**Density of WO3 (P6/mmm) as a function of strain along [11-20] under uniaxial stress**

At which strain along [11-20] under uniaxial stress does the density of WO3 (P6/mmm) come to 6.150 g/cm³, within a tolerance of 0.004 g/cm³? This is established through calculations with MACE-MPA-0 using MACE. Results can be obtained at -1, -0.5, 0, +0.5 and +1 %, and at no other settings.

At +0.5 %, the first run produces a value of 6.111 g/cm³. It is known that stretching a crystal usually lowers its density. As the value at this stage is too low, the search proceeds to 0 %, which gives 6.132 g/cm³. Drawing a straight line through the two most recent runs gives an estimate of about -0.43 %. Of the available settings, -0.5 % lies nearest, and the run there gives 6.153 g/cm³. The result is therefore close enough to the target of 6.150 g/cm³, and the search ends after three runs.

The runs described above are listed in the following table in the order in which they were carried out.

```
strain (%)  density (g/cm³)
0.5                   6.111
0                     6.132
-0.5                  6.153
```